**Fermi velocity among crystals of space group F-43m**

Which of 8 crystals of space group F-43m has a Fermi velocity of 2.27 ×10⁵ m/s, within 0.30 ×10⁵ m/s? Candidates are calculated one after another with AM05 in Quantum ESPRESSO. Below, the mean nearest-neighbour distance of each candidate is given as found in earlier calculations.

| candidate | mean nearest-neighbour distance (Å) |
|---|---|
| Na2HgSn | 3.137 |
| TiInFeCo | 2.580 |
| Li2AlPd | 2.616 |
| TiGaFeCo | 2.477 |
| Li2AlPt | 2.595 |
| Ag2HgSn | 2.962 |
| NiCuAuSn | 2.690 |
| NiCuAgSn | 2.678 |

In earlier results for crystals of space group F-43m, crystals whose mean nearest-neighbour distance is larger mostly had a higher Fermi velocity. The search follows this rule within the family.

Ag2HgSn comes first. Its Fermi velocity is 9.94 ×10⁵ m/s.

Since the result exceeds the target, TiInFeCo follows, its mean nearest-neighbour distance being smaller at 2.580 Å. The result is 2.17 ×10⁵ m/s.

TiInFeCo meets the target with 2.17 ×10⁵ m/s, after two runs.